# How to find the strain along [010] under uniaxial stress that gives WMoO4 (Cmmm) a wanted transverse strain

At which strain along [010] under uniaxial stress does the transverse strain of WMoO4 (Cmmm) reach -0.214 %, within 0.020 %? We answer this with calculations using PBE in VASP 6.6.1. Runs are available at -1.5, -0.75, +0.75 and +1.5 % and at no other settings.

We start at -0.75 % and get 0.135 %.

A value that is too high can be corrected with some basic physics: a crystal that is stretched in one direction usually shrinks across it. So we move to +1.5 %. This gives -0.205 %.

That is within the tolerance, and no further runs are needed.